The volume per atom of SrO2 (Cmcm) as a function of biaxial strain in the (001) plane: search for the target value

For SrO2 (Cmcm), the biaxial strain in the (001) plane giving a volume per atom of 17.660 Å³ within 0.040 Å³ is located with r2SCAN+D3(BJ) calculations in the unnamed code. Only -1, 0, +1 and +2 % are supported as settings for new runs.

Starting at 0 %, the result is 17.114 Å³.

It is known that stretching a crystal usually gives it more volume. With the current value too low, +1 % was therefore chosen next, and 17.393 Å³ was obtained.

Linear estimation from the last two runs gives about +2.0 %. The run is made at +2 %, the closest available, with the result 17.676 Å³.

With this, 17.660 Å³ is matched within the tolerance after three runs, and the search is closed.